The aim is to identify, among 15 crystals of space group P4/mmm that contain chlorine, a crystal whose minimum direct gap is 1.619 eV to within 0.200 eV. Candidates are calculated one after another with PBE using VASP.

Each candidate's formation energy has already been calculated. The values are given in the table below.

| candidate | formation energy (eV/atom) |
|---|---|
| CsRbSn2Cl6 | -1.447 |
| Li6BrClO2 | -1.791 |
| Cs2GePbCl6 | -1.440 |
| Li2BrCl | -1.715 |
| NaSnBr2Cl | -1.066 |
| K2ClF | -2.257 |
| Rb2SnPbCl6 | -1.460 |
| In2BrCl | -0.748 |
| CsSrI2Cl | -1.951 |
| LiCuCl2 | -1.040 |
| Li2ClF | -2.239 |
| KCuCl2 | -0.897 |
| Na2ClF | -2.157 |
| CsRbCl2 | -1.927 |
| Rb2BrCl | -1.844 |

Among crystals of space group P4/mmm that contain chlorine, a higher formation energy has mostly gone with a smaller minimum direct gap in earlier results, and the search uses this as a guide. The first calculation, for Na2ClF, yields 5.127 eV. The value is above the target. Next comes a crystal with a higher formation energy: Cs2GePbCl6, at -1.440 eV/atom. Its result is 1.397 eV. A linear estimate from the last two results places the target near a formation energy of -1.483 eV/atom. The closest remaining candidate is Rb2SnPbCl6, at -1.460 eV/atom, which yields 1.421 eV. With this result the target of 1.619 eV is met within the tolerance, and this crystal is therefore the answer.